Which of 9 crystals of space group C2/m has a density of 5.15 g/cm³, within 0.30 g/cm³? We compute the density one candidate at a time with PET-OMat-S in UPET.

Candidates and their mean atomic mass, known beforehand:

```
candidate   mean atomic mass (u)
TaCo5                         79
CoCuAu2                      129
CsRbLu2Se4                   111
HfTa4NbC4                    104
Sc2O3                         28
Nb2W3Mo2                     133
AlCo2CuO4                     34
TaAsP                         96
Al3Ni2Cu3                     49
```

For crystals of space group C2/m, earlier results mostly pair a higher mean atomic mass with a higher density, and this guides the search.

Starting with TaAsP, the density comes out as 9.12 g/cm³. Too high. Next is Al3Ni2Cu3, with the lower mean atomic mass of 49 u, giving 6.42 g/cm³. Since the value is too high, we pick AlCo2CuO4 with its lower mean atomic mass (34 u) and obtain 5.57 g/cm³. Above the target, hence Sc2O3 next, whose mean atomic mass of 28 u is lower. Result: 3.71 g/cm³. No untried candidate has a mean atomic mass between 28 u and 34 u, the range indicated by the results and the search rule. The search therefore ends after four runs without a match, with AlCo2CuO4 closest at 5.57 g/cm³.